Screening crystals that contain cobalt for a target value of density

We seek, among 12 crystals that contain cobalt, a crystal with a density of 4.87 g/cm³ to within 0.30 g/cm³. Each candidate is calculated in turn with MACE-MPA-0, using MACE.

The mean atomic mass is already known for every candidate and is listed in the table below.

| candidate | mean atomic mass (u) |
|---|---|
| Al10CoMo (R-3) | 35.4 |
| Co2NiPd (P-6m2) | 70.7 |
| NbCoPb (half-Heusler) | 119.7 |
| CoNi2Pt (Pmmm) | 92.8 |
| Li4CoCuO4 (P2/m) | 21.4 |
| Ti3Al3CoIr2Ru3 (Imm2) | 80.9 |
| ZnCo3Ni3Pd (P4mm) | 65.6 |
| Y2MnCoO6 (P-6m2) | 38.8 |
| Ti3Co3Si2Pb (P-62m) | 64.9 |
| CdCoTe2 (P-4m2) | 106.6 |
| Al2CoRu (I4mm) | 53.5 |
| Fe2CoMo3B3 (Amm2) | 54.5 |

In earlier results for crystals that contain cobalt, the mean atomic mass and the density have mostly risen together, so that a higher mean atomic mass points to a higher density. This serves as a guide for the search. Taking CdCoTe2 as the first candidate, we obtain a density of 5.82 g/cm³. This is too high, so a crystal with a lower mean atomic mass comes next: CoNi2Pt, whose mean atomic mass is 92.8 u. It gives 12.52 g/cm³. With CoNi2Pt the result moves away from the target rather than towards it. The mean atomic mass is thus not all that matters, though it still guides the further search. Since the result exceeds the target, we turn to a lower mean atomic mass and take Li4CoCuO4, with 21.4 u, which gives 3.65 g/cm³. A straight line through the last two results puts the target at a mean atomic mass of about 31.2 u. Of the candidates left, Al10CoMo comes nearest, with 35.4 u, and it gives 3.98 g/cm³. On a linear estimate from the last two results, the target corresponds to a mean atomic mass of roughly 73.2 u. The closest remaining candidate is Co2NiPd, at 70.7 u, which yields 9.57 g/cm³. Taking the last two results as lying on a straight line, one expects the target near a mean atomic mass of 41.0 u. We therefore calculate Y2MnCoO6, whose mean atomic mass of 38.8 u is the closest left, and obtain 4.99 g/cm³. This meets the target 4.87 g/cm³ within the tolerance, and the search among the crystals concludes after six runs.